The question: at which share of Ir replaced by Ag does the density of Ir (fcc) reach 10.4 g/cm³, within 0.6 g/cm³? Calculations with PBE in VASP 6.6.1 answer it. Only the settings 0, 25, 50, 75 and 100 % are open to us.

The first run, at 50 %, gives 15.5 g/cm³. This value is too high. One run does not show which way to go. So a second run is made at 0 %, and it gives 22.0 g/cm³. By a linear estimate, the target lies at about 89 %. The nearest setting available is 100 %, which yields 10.0 g/cm³. The result is close enough to 10.4 g/cm³. The search is complete after three runs.

All runs so far are collected below in the order in which they were carried out.

```
share replaced (%)  density (g/cm³)
50                             15.5
0                              22.0
100                            10.0
```